## Density of SiC (wurtzite) tuned by biaxial strain in the (0001) plane

Goal: a density of 3.11 g/cm³ (within 0.01 g/cm³) for SiC (wurtzite), to be reached by adjusting the biaxial strain in the (0001) plane. All runs used CHGNet 0.3.0 in the chgnet package. Only the settings -1.5, -0.75, 0, +0.75 and +1.5 % were available for runs.

Started at 0 %. Result: 3.17 g/cm³. So far the result was too high. It is known that stretching a crystal usually lowers its density. On that basis +1.5 % was chosen next. It gave 3.11 g/cm³. This result was close enough to the target of 3.11 g/cm³, within the tolerance, and the search was finished.